**Solution: tuning the volume per atom of La2SeO2 (P-3m1) through the biaxial strain in the (10-10) plane**

Problem: at which biaxial strain in the (10-10) plane does the volume per atom of La2SeO2 (P-3m1) reach 20.63 Å³, within 0.02 Å³? I answer this with r2SCAN calculations in VASP 6.6.1. Only the following settings can be computed: -0.5, 0, +0.5 and +1 %.

At 0 % I obtain 20.75 Å³. The result is too high. I know that stretching a crystal usually gives it more volume, so the next setting is -0.5 %. It gives 20.63 Å³. The result lies within the tolerance, and I end the search.